In this example we search among 9 crystals of space group P6_3/mmc. The goal is a volume per atom of 12.363 Å³, within 0.600 Å³. We run PET-OMat-S calculations in UPET, one candidate after another. Each candidate has a known mean atomic mass. The following table lists them.

<table>
<tr><th>candidate</th><th>mean atomic mass (u)</th></tr>
<tr><td>Zr2AgC</td><td>75.6</td></tr>
<tr><td>Rb3As</td><td>82.8</td></tr>
<tr><td>SrAgAs</td><td>90.1</td></tr>
<tr><td>AlInSe3</td><td>75.7</td></tr>
<tr><td>Fe2Ge</td><td>61.4</td></tr>
<tr><td>Ti2Ga</td><td>55.2</td></tr>
<tr><td>Y2In</td><td>97.5</td></tr>
<tr><td>GaN</td><td>41.9</td></tr>
<tr><td>TiZn2</td><td>59.5</td></tr>
</table>

For crystals of space group P6_3/mmc, a higher mean atomic mass mostly goes with a larger volume per atom. Earlier results show this. It helps us pick the next candidate.

1. The search starts at Zr2AgC. There the volume per atom is 17.442 Å³.
2. This result is too high. So we pick a crystal with a lower mean atomic mass. We choose Fe2Ge, whose mean atomic mass is 61.4 u. It gives 12.219 Å³.

That is a match. The crystal meets the target of 12.363 Å³, and the search ends after two runs.